Runs with PET-OMat-S+D3(BJ) in UPET 0.3.1 were used to locate the biaxial strain in the (0001) plane at which the density of Ga2TeSe (P-6m2) equals 5.44 g/cm³ to within 0.01 g/cm³. Only -3, -2, -1 and 0 % are available as settings for the runs.

The first run is at 0 % and gives 5.28 g/cm³.

So far the value is too low. The next setting follows from the fact that stretching a crystal usually lowers its density, which points to -1 %. Its result is 5.35 g/cm³.

The straight line through the two most recent points crosses the target at about -2.3 %. Running at -2 %, the nearest option, gives 5.44 g/cm³.

That meets the target within the tolerance, and the search ends there.